Searching crystals of space group R3m for a given band gap

This page records a search among 15 crystals of space group R3m for a band gap of 1.3 eV (tolerance 0.1 eV). Each candidate was calculated individually with LDA as implemented in CP2K. Structural relaxation was carried out beforehand with PBE, and the resulting structures were used without further change.

Each candidate is listed below together with its known mean atomic mass.

| candidate | mean atomic mass (u) |
|---|---|
| Si4SnC5 | 29 |
| GaAlAs2 | 62 |
| In5As4N | 89 |
| Ga5As3P2 | 64 |
| Y2Sc4InN7 | 41 |
| Al2GaIn4P7 | 57 |
| Si4GeC5 | 25 |
| Si2GeN4 | 26 |
| ZnS | 49 |
| Al2GaIn2As5 | 73 |
| Si4PbC5 | 38 |
| MgZnIN | 58 |
| Al2Ga3Sb3As2 | 78 |
| ScB4N5 | 16 |
| Ga5As2P3 | 59 |

Within crystals of space group R3m, the mean atomic mass and the band gap have mostly moved in opposite directions in earlier results, those with a higher mean atomic mass having a smaller band gap. The next candidate is chosen accordingly.

For Ga5As3P2, the first candidate, the calculated band gap is 0.3 eV. The next candidate is Si4PbC5, selected for its lower mean atomic mass of 38 u, since the previous value was too low. Its result is 0.4 eV. As the result falls short of the target, the search moves to a lower mean atomic mass. The next candidate, ScB4N5 (16 u), yields 1.2 eV. The value 1.2 eV obtained for ScB4N5 satisfies the target, so no further candidates are calculated.